This section searches 9 crystals that contain oxygen for a crystal with a volume per atom of 9.19 Å³, allowing a deviation of 0.40 Å³. Calculations with PW91 in VASP are carried out for one candidate after another. Before the search, the mean atomic mass of all candidates is known. The values are given below.

| candidate | structure | mean atomic mass (u) |
|---|---|---|
| MgSiO3 | R-3 | 20.08 |
| BaSnCO | P3m1 | 71.01 |
| PbTiO3 | Amm2 | 60.61 |
| CaSnB2O6 | R-3 | 27.64 |
| KTaO3 | Amm2 | 53.61 |
| ScTaPb2O6 | Fm-3m | 73.63 |
| Cs2Al2SO3 | R-3m | 49.98 |
| LaAlO3 | P3m1 | 42.78 |
| HfTiO4 | P4/nbm | 48.39 |

For crystals that contain oxygen, earlier results show a general trend: where the mean atomic mass is higher, the volume per atom is mostly larger. This trend guides the choice.

The search begins with LaAlO3, and the calculation gives 13.74 Å³. Since the result is above the target, a crystal with a lower mean atomic mass is chosen next. This is MgSiO3, whose mean atomic mass is 20.08 u, and its result is 9.02 Å³. That result is within the tolerance, so this is the crystal that was sought.